The question is which biaxial strain in the (001) plane gives Ti3PtSi4 (Pm) a mean nearest-neighbour distance of 2.488 Å, within 0.003 Å. It was answered by calculations with MACE-MPA-0 in MACE. Bear in mind that we can only look at -1.6, -0.8, 0, +0.8 and +1.6 %, since those are the settings for which runs can be done here.

The search begins at 0 %, which gives 2.462 Å. The value so far is too low. Since stretching a crystal usually moves its atoms apart, the next setting to try is +0.8 %, which gives 2.475 Å.

From the last two runs, a linear estimate places the target at about +1.60 %. At +1.6 %, the closest available setting, the result is 2.489 Å. This is within the tolerance of the target, so the search stops here after three runs.